At which thickness of a film with (001) faces does the ionisation energy of BaO2 (I4/mmm) come to 4.635 eV, to within 0.001 eV? We answer this question with r2SCAN+rVV10 calculations in VASP. Only the settings 3.4, 6.9, 10.3 and 13.7 Å may be used for runs. Intermediate values are not accessible.

At 3.4 Å, the initial run gives 4.430 eV. The first run was placed at one end of the range of settings, and its result came out too low. Only settings on one side are left to try, so the search moves to 6.9 Å, which gives 4.600 eV. We have moved the right way but have not yet gone far enough. A run at 10.3 Å gives 4.635 eV. This value is close enough to 4.635 eV, and the search is complete after three runs.